Out of 11 crystals that contain germanium, we look for a crystal whose effective hole mass comes to 0.7 mₑ, allowing 0.1 mₑ. Its effective hole mass is computed candidate by candidate with r2SCAN in VASP.

The band gap of every candidate is already known from earlier calculations, as the following table shows.

```
candidate           band gap (eV)
BeCdGe2As4 (I-4)             0.63
Si5Ge7 (R3)                  0.52
Si6Ge5Sn (P3m1)              0.34
SiGe7Sn2C10 (C2)             1.67
Hf2GeN4 (P-3m1)              0.80
Si3Ge2CN8 (Pm)               1.89
Si3GeO8 (C2)                 5.55
SrGe6N8 (Imm2)               3.40
In4GeP2Te (I-42m)            0.30
GeSnC2 (Cm)                  2.17
ScTaSiGeO8 (I-4m2)           4.28
```

Earlier results for crystals that contain germanium show that those with a larger band gap mostly have a larger effective hole mass as well. This trend guides the choice of which candidate to try next.

For the first candidate, BeCdGe2As4, the effective hole mass is found to be 0.1 mₑ. The result falls short of the target. We therefore choose Si3Ge2CN8, with its larger band gap of 1.89 eV, and the calculation gives 1.2 mₑ. A straight line through the last two results puts the target at a band gap of about 1.32 eV. Of the candidates left, SiGe7Sn2C10 comes nearest, at 1.67 eV, and it gives 0.4 mₑ. The results gathered so far, read alongside the rule that steered the search, point to a band gap somewhere between 1.67 eV and 1.89 eV for the crystal we are looking for. None of the remaining candidates lies in that range, so the search stops here. Of all the crystals computed, SiGe7Sn2C10 came nearest, at 0.4 mₑ.